**Selecting one of the crystals of space group R-3 by its transverse speed of sound**

Among 15 crystals of space group R-3, I looked for one with a transverse speed of sound of 2.099 km/s within 0.100 km/s, calculating the transverse speed of sound with PBEsol in VASP for one candidate at a time. The following table gives the previously calculated mean nearest-neighbour distance for each candidate.

```
candidate  mean nearest-neighbour distance (Å)
MgSiO3                                    1.82
Mg6WSO12                                  1.86
LiBiH6                                    1.92
MgGeO3                                    1.90
KSbO3                                     2.12
CsSbF6                                    2.06
MgGeS3                                    2.41
ZnCd3Se8                                  2.50
CsBrF6                                    2.04
La2MnCdO6                                 2.03
CaZnC2O6                                  1.48
LiAlC2O6                                  1.44
Zn3CdSe8                                  2.47
RbAlC2O6                                  1.51
SnSiO3                                    1.85
```

The choice of candidates was guided by earlier results for crystals of space group R-3, in which a larger mean nearest-neighbour distance was mostly accompanied by a lower transverse speed of sound.

My first calculation was for MgGeO3, giving 4.502 km/s. This is too high, so I turned to a crystal with a larger mean nearest-neighbour distance: ZnCd3Se8, whose mean nearest-neighbour distance is 2.50 Å. It gave 1.872 km/s. Drawing a straight line through the two most recent points, I expect the target at a mean nearest-neighbour distance of roughly 2.45 Å. I therefore calculated Zn3CdSe8, whose mean nearest-neighbour distance of 2.47 Å is the closest left, and obtained 2.093 km/s. With this result inside the tolerance, I identified this crystal as the one sought.